**Target volume per atom for TaSiGe (Fdd2): search over strain along [100] under uniaxial stress**

At which strain along [100] under uniaxial stress does the volume per atom of TaSiGe (Fdd2) come to 15.630 Å³, within 0.008 Å³? Calculations with PET-OMat-S in UPET 0.3.1 are used to answer this. Calculations are available only at the following settings: 0, +0.5, +1 and +1.5 %.

The first run, at 0 %, gives 15.603 Å³. It is known that stretching a crystal usually gives it more volume. As the value was too low, the search moved to +1 %, and the result was 15.687 Å³. The linear estimate from the last two runs is about +0.32 %. The run is made at +0.5 %, the nearest available setting, and gives 15.645 Å³. The search ends without a match. The settings 0 % and +0.5 % are adjacent, and their results bracket the target of 15.630 Å³, yet both fall outside the tolerance. The closest result, 15.645 Å³, belongs to +0.5 %. A straight line between the two results meets the target at approximately +0.32 %.

The following table summarizes every run described in the text, in the sequence in which it was performed.

| strain (%) | volume per atom (Å³) |
|---|---|
| 0 | 15.603 |
| 1 | 15.687 |
| 0.5 | 15.645 |